Calculations with HSE06+D3 in VASP are used to find out which strain along [1-100] under uniaxial stress brings the volume per atom of Bi2Te3 (R-3m) to 34.25 Å³, to within 0.02 Å³. It should be kept in mind that runs are possible only at -3.6, -2.4, -1.2 and 0 %.

The search starts at 0 %, where the result is 34.60 Å³. Because stretching a crystal usually gives it more volume, and the value at this point is too high, it makes sense to move to -1.2 %. This run gave 34.50 Å³. The last two results suggest, using a straight line, that the target lies at about -4.2 %. The run at -3.6 %, the nearest available setting, gives 34.14 Å³. From the last two runs, a straight line would reach the target near -2.9 %. Since the nearest available setting is -2.4 %, the next run uses it and gives 34.24 Å³. This meets the target of 34.25 Å³ within the tolerance, and the search ends.